This page records a search for the strain along [001] under uniaxial stress that brings the maximum zone-centre phonon frequency without LO shift of Si7Ge (Pm) to 533.65 cm⁻¹ (tolerance 1.00 cm⁻¹), using Tersoff as implemented in LAMMPS 22 Jul 2025. Only the following settings can be computed: -2.4, -1.2, 0, +1.2 and +2.4 %.

The value obtained at +1.2 %, the starting point, is 527.16 cm⁻¹. Being below the target, the first value does not by itself indicate how to proceed, so -1.2 % is tried next and gives 536.21 cm⁻¹. A straight line through the last two runs reaches the target at about -0.5 %. The nearest available setting, 0 %, gives 529.90 cm⁻¹. Between the adjacent settings -1.2 % and 0 %, the results bracket the target of 533.65 cm⁻¹, yet both lie outside the tolerance. The best available choice is therefore -1.2 %, which gives 536.21 cm⁻¹. By linear interpolation, the target corresponds to about -0.7 %.

For reference, the runs are summarised below in the order of their execution.

| strain (%) | max. phonon at Γ, no LO shift (cm⁻¹) |
|---|---|
| 1.2 | 527.16 |
| -1.2 | 536.21 |
| 0 | 529.90 |